The question is at which pressure the band gap of CdF2 (fluorite) reaches 3.81 eV, within 0.01 eV. It is answered by r2SCAN calculations in VASP. Runs may be carried out at 0, 1.5, 3 and 4.5 GPa, and at no other settings.

At 0 GPa, a value of 3.72 eV is found in the first run. Too low a value was returned by the first run, made at an extreme setting. This left settings on a single side, of which 1.5 GPa was taken next. It gave 3.76 eV. The last two runs are joined by a straight line, which meets the target at about 3.4 GPa. The nearest setting, 3 GPa, gives 3.81 eV. The target of 3.81 eV is reached within the tolerance. No further settings were tried.